# Which share of Ca replaced by Mg gives Ca3N2 (R-3c) the refractive index we want

Goal: find the share of Ca replaced by Mg at which the refractive index of Ca3N2 (R-3c) is 2.443, give or take 0.001. The calculations are done with r2SCAN+D4 in the unnamed plane-wave code. Runs can only be done at the following settings: 0, 33.3, 83.3 and 100 %.

The first run, at 0 %, gives 2.446. With the first run at one end of the range and its value too high, the remaining choices all lie on one side. Running 33.3 % gives 2.443. The target of 2.443 is met within the tolerance, and the search ends here.